### Selection of a crystal with a chosen maximum atomic spin moment from films that contain platinum

Among 12 films that contain platinum, one is sought whose maximum atomic spin moment equals 0.908 μB to within 0.090 μB. Candidates are calculated one by one with LDA in FLEUR. Prior to the calculations, each structure was relaxed using PBEsol. Values of the density of states near the Fermi level from earlier calculations are given below for all candidates.

```
candidate       crystal structure                     film  DOS within 0.2 eV of the Fermi level (states/eV per atom)
CrPtSb2(10-10)                  –   7 Å, Sb at the surface                                                       0.53
CoPt2Mo(110)                    –   8 Å, Mo at the surface                                                       1.07
Ti2Co3Pt3(111)                  –   8 Å, Pt at the surface                                                       1.17
Fe3NiPt(001)                    –  13 Å, Pt at the surface                                                       1.16
AlCo2Pt(100)               I4/mmm                    9.1 Å                                                       1.27
CrPtSbP(10-10)                  –    7 Å, P at the surface                                                       0.65
Fe9Pt5Ru6(111)                  –  11 Å, Ru at the surface                                                       1.47
FePt2Ru(110)                    –   8 Å, Ru at the surface                                                       1.57
Ni4AuPt(110)                    –   8 Å, Au at the surface                                                       1.69
NiPt2(0001)             CdI2 type                   19.4 Å                                                       1.68
MnCoPt2(110)                    –   8 Å, Mn at the surface                                                       1.32
Ni2Pt(110)                      –   8 Å, Pt at the surface                                                       1.79
```

Earlier results for films that contain platinum show that those with a higher density of states near the Fermi level mostly have a smaller maximum atomic spin moment. This guides the choice.

1. The search starts with FePt2Ru(110), which gives 2.537 μB.
2. A value above the target calls for a higher density of states near the Fermi level. The choice is Ni2Pt(110), whose density of states near the Fermi level is 1.79 states/eV per atom, and its result is 0.675 μB.
3. By a linear estimate from the last two results, the target corresponds to a density of states near the Fermi level near 1.76 states/eV per atom. Ni4AuPt(110), with 1.69 states/eV per atom, is the closest remaining candidate and gives 0.663 μB.
4. The value for Ni4AuPt(110) went against the rule of thumb, away from the target. This shows that the density of states near the Fermi level does not account for everything. The search carries on. Since the value is too low, the search moves to a lower density of states near the Fermi level. NiPt2(0001), with 1.68 states/eV per atom, gives 0.854 μB.

This crystal fulfils the condition. The search ends after four runs.